The aim is to find the pressure that brings the density of ZrTiPb2O6 (P4/mmm) to 8.18 g/cm³, within 0.02 g/cm³. This is done by a sequence of calculations with LAK in VASP. The settings open to calculation are restricted to 0, 2.5, 5 and 7.5 GPa.

A first calculation is made at 2.5 GPa, giving 7.96 g/cm³. Because the current result is too low and pressure raises the density, the search proceeds to 5 GPa. The value found there is 8.06 g/cm³.

A linear estimate from the last two runs places the target at about 8.0 GPa. The run is therefore made at 7.5 GPa, the nearest available setting, and yields 8.17 g/cm³. With this result the target of 8.18 g/cm³ is reached within the tolerance, and the search is ended.

The complete set of runs discussed above is given in the table that follows, arranged in the order of execution.

\begin{tabular}{lr}
\hline
pressure (GPa) & density (g/cm³) \\
\hline
2.5 & 7.96 \\
5 & 8.06 \\
7.5 & 8.17 \\
\hline
\end{tabular}